Calculations with SevenNet-l3i5 in SevenNet are used to determine the biaxial strain in the (0001) plane at which the in-plane stress of ZnS (P6_3mc) equals 1.19 GPa, within 0.30 GPa. Calculations can be carried out at the following settings only: -2, -1, +1 and +2 %.

At +2 %, the calculation yields 2.61 GPa.

The next setting is fixed by the observation that more stretching needs more tensile stress. As the present value is too high, the run is made at +1 %. It gives 1.35 GPa. With 1.35 GPa at +1 %, the result lies within the tolerance, and the search is ended after two runs.